Which of 14 crystals that contain zirconium has a density of states near the Fermi level of 0.54 states/eV per atom within 0.02 states/eV per atom? Candidates are calculated one at a time with vdW-DF-cx in VASP. Known volumes per atom of the candidates, from earlier calculations, are as follows.

```
candidate            volume per atom (Å³)
ZrB2 (P6/mmm)                       10.19
ZrHg3 (Cu3Au type)                  21.01
ZrN (rock salt)                     11.89
Zr2HfNbN4 (P-6m2)                   11.39
Zr2Ti2CN3 (R-3m)                    10.89
ZrRu (CsCl type)                    16.97
Zr2WSi2 (P4/mbm)                    16.80
ZrAl3 (Cu3Au type)                  17.03
ZrMo2 (cubic Laves)                 17.86
Zr2Hf2CN3 (R-3m)                    11.91
Zr2TaSi2 (P4/mbm)                   17.37
ZrIr3 (Cu3Au type)                  15.35
Zr2Nb2CN3 (R-3m)                    11.44
Zr2AlC (P6_3/mmc)                   17.14
```

For crystals that contain zirconium, earlier results show that those with a larger volume per atom mostly have a higher density of states near the Fermi level. The next candidate is chosen on this basis. The search starts with Zr2Hf2CN3, which gives 0.29 states/eV per atom. The last value is too low. Moving to a larger volume per atom, the next candidate is ZrRu, with 16.97 Å³. It gives 0.30 states/eV per atom. Since the value falls short of the target, ZrHg3 is chosen next for its larger volume per atom of 21.01 Å³. Result: 0.86 states/eV per atom. A straight line through the last two results places the target at a volume per atom of about 18.70 Å³. Of the remaining candidates, ZrMo2 is nearest, at 17.86 Å³, and gives 0.55 states/eV per atom. This crystal satisfies the requirement, so no further candidates are checked. Total: four runs.